This section describes a search for the biaxial strain in the (001) plane that brings the volume per atom of NiO (rock salt) to 9.434 Å³, with a tolerance of 0.030 Å³. All runs use MACE-MPA-0 in MACE. Runs are restricted to the settings -2.4, -1.2, 0, +1.2 and +2.4 %.

Starting at 0 %, the first result is 9.590 Å³. The value obtained so far is too high. Since stretching a crystal usually gives it more volume, the next run is made with −1.2 %, which gives 9.440 Å³. With this result inside the tolerance, the search is complete after two runs.